Calculations with r2SCAN in GPAW were performed for one candidate at a time, to identify which of 9 crystals with the zinc-blende structure that contain carbon has a band gap of 0.56 eV within 0.07 eV. The calculations used crystal structures that had been relaxed with PBEsol. Known values of the mean atomic mass for the candidates are as follows.

| candidate | mean atomic mass (u) |
|---|---|
| SnC | 65.4 |
| WC | 97.9 |
| NbC | 52.5 |
| GeC | 42.3 |
| HfC | 95.3 |
| MoC | 54.0 |
| TiC | 29.9 |
| TaC | 96.5 |
| SiC | 20.0 |

For crystals with the zinc-blende structure that contain carbon, earlier results indicate that the band gap tends to be smaller when the mean atomic mass is higher. This was used to select the next candidate.

The calculation for SnC, taken first, yields 1.06 eV. Too high. Moving to a higher mean atomic mass, the next candidate is HfC (95.3 u), which yields 0.54 eV. This crystal is the one sought, and the search ends after two runs.